I looked for the biaxial strain in the (001) plane at which the volume per atom of YSe (rock salt) hits 22.265 Å³ (tolerance 0.060 Å³), using PBEsol in VASP. Runs are only available at -3, -2, -1 and 0 %.

I started at −1 % and got 22.636 Å³. So far the result is too high. Because stretching a crystal usually gives it more volume, the setting moves to −3 %, which gives 21.812 Å³. A straight line through the last two runs reaches the target at about −1.9 %. The nearest available setting is −2 %, which gives 22.224 Å³. Close enough to 22.265 Å³, so that ends the search after three runs.